To find the biaxial strain in the (0001) plane that gives BaTiO3 (R3m) a density of 5.73 g/cm³ (within 0.02 g/cm³), I ran a series of MACE-MPA-0 calculations in MACE. The set of settings is fixed at -2, -1, 0, +1 and +2 %, and runs outside that set are not possible.

A first run at −2 % comes out at 5.94 g/cm³. Here it helps to recall that stretching a crystal usually lowers its density. The value is currently too high, so the next run uses 0 % and gives 5.74 g/cm³. This result is close enough to 5.73 g/cm³, and the search ends after two runs.